Using PBE in CP2K, we calculate the maximum zone-centre phonon frequency without LO shift of 11 crystals of space group R-3m that contain oxygen one by one until a value of 477.8 cm⁻¹, within 9.0 cm⁻¹, is found. Earlier calculations provide the mean nearest-neighbour distance for every candidate. These values are collected below.

| candidate | mean nearest-neighbour distance (Å) |
|---|---|
| LuTlO2 | 2.44 |
| LiCoO2 | 1.98 |
| LiRhO2 | 2.12 |
| LiAg3O2 | 1.95 |
| RbLuO2 | 2.45 |
| LiCu3O2 | 1.86 |
| InCuO2 | 1.95 |
| CuAg3O2 | 1.98 |
| InAg3O2 | 2.15 |
| YCuO2 | 1.95 |
| CuRhO2 | 1.92 |

In crystals of space group R-3m that contain oxygen, as earlier results show, those with a larger mean nearest-neighbour distance mostly have a lower maximum zone-centre phonon frequency without LO shift. The search is directed accordingly.

1. The first candidate is InCuO2, with a maximum zone-centre phonon frequency without LO shift of 622.7 cm⁻¹.
2. The result lies above the target. Moving to a larger mean nearest-neighbour distance, we calculate InAg3O2 (mean nearest-neighbour distance 2.15 Å) and find 452.7 cm⁻¹.
3. A linear estimate from the last two results places the target near a mean nearest-neighbour distance of 2.12 Å. The closest remaining candidate is LiRhO2 (2.12 Å), which yields 480.7 cm⁻¹.

This crystal is therefore the one that was sought, and the search ends after three runs.